## Determination of the biaxial strain in the (0001) plane at which MgGeN2 (R-3m) attains a specified density

Which biaxial strain in the (0001) plane gives MgGeN2 (R-3m) a density of 5.678 g/cm³, to a tolerance of 0.020 g/cm³? Runs with PBEsol in the unnamed code settle the question. The available runs are limited to the settings -2, -1, 0, +1 and +2 %.

The initial run is made at 0 % and gives 5.482 g/cm³. The last value was too low, and stretching a crystal usually lowers its density. Accordingly, −1 % is tried next and yields 5.580 g/cm³. Linear estimation from the last two runs suggests −2.0 %. Taking the nearest available setting, −2 %, one obtains 5.680 g/cm³. The result meets the target within the tolerance, and the search stops here, after three runs.

Table of runs, in order of execution:

| strain (%) | density (g/cm³) |
|---|---|
| 0 | 5.482 |
| −1 | 5.580 |
| −2 | 5.680 |